This section determines the biaxial strain in the (0001) plane for which the density of SiO2 (P3_221) is 2.829 g/cm³ within 0.008 g/cm³. All runs use LDA in Quantum ESPRESSO. Runs are available at -1.6, -0.8, 0, +0.8 and +1.6 % and at no intermediate or further settings.

Starting at +0.8 %, the calculated value is 2.706 g/cm³.

The result so far is too low. Since stretching a crystal usually lowers its density, the next run used −0.8 %, which gave 2.784 g/cm³.

A linear estimate based on the last two runs gives −1.72 %. This is rounded to the nearest available setting, −1.6 %, which gives 2.824 g/cm³.

Since this is close enough to 2.829 g/cm³, the search is complete.